**Search of crystals of three elements for a wanted minimum direct gap**

The question was which of 11 crystals of three elements has a minimum direct gap of 6.4 eV, within 0.2 eV. The minimum direct gap was calculated with PBE0 in VASP 6.6.1, for one candidate at a time. All structures used here had first been relaxed with PBE+D3(BJ). Known values of the mean atomic mass for all candidates are listed below.

```
candidate        mean atomic mass (u)
TiPtS4 (P2/m)                    61.9
Ge2CO2 (I-4m2)                   37.9
LiHO (Cmcm)                       8.0
WMoSe4 (Pmmn)                    99.3
ZrHfCl8 (P2)                     55.3
TiPbBr6 (R3)                     91.8
Bi3SbS6 (R3m)                    94.1
GaInTe2 (P-6m2)                 109.9
HfTiI8 (P2)                     124.2
NaBBr4 (Cmcm)                    58.9
W3MoSe8 (Pmm2)                  106.6
```

Earlier results for crystals of three elements show that those with a higher mean atomic mass mostly have a smaller minimum direct gap, and this was used to guide the choice of candidates. The first calculation was done for WMoSe4 and gave a minimum direct gap of 2.3 eV. Too low, so the search moved to a lower mean atomic mass, choosing Ge2CO2 at 37.9 u. It gave 3.5 eV. Too low a result was obtained, and the next candidate, LiHO, was picked for its lower mean atomic mass of 8.0 u. Its result is 6.5 eV. The target of 6.4 eV is met within the tolerance, so this crystal is the one that was sought.